Among 10 crystals of space group Cm, we looked for a density of 6.16 g/cm³ to within 0.10 g/cm³, calculating one candidate at a time with r2SCAN in the unnamed plane-wave code. The table below gives the known mean atomic mass of each candidate.

| candidate | mean atomic mass (u) |
|---|---|
| AlInP2 | 50.94 |
| AlGaIn2As4 | 78.25 |
| Sn5SbAs6 | 97.07 |
| Cu2GeSe3 | 72.77 |
| Ga6AsN5 | 46.94 |
| AlGaIn2N4 | 47.80 |
| Sc2GeSnO7 | 35.75 |
| AlGaIn2P4 | 56.28 |
| Si7Ge4C | 41.59 |
| Hg4SeS3 | 122.19 |

Earlier results had shown that, for crystals of space group Cm, the mean atomic mass and density mostly rise together, a higher mean atomic mass going with a higher density. This informed the choice.

A first calculation for AlGaIn2P4 gave 4.08 g/cm³. This was too low, so a crystal with a higher mean atomic mass came next: Hg4SeS3, whose mean atomic mass is 122.19 u. It gave 7.54 g/cm³. Following a straight line through the last two points, we aimed for a mean atomic mass of about 95.90 u. The nearest remaining crystal, Sn5SbAs6 at 97.07 u, gave 6.18 g/cm³. It was within the tolerance, so this crystal was the one sought and the search stopped.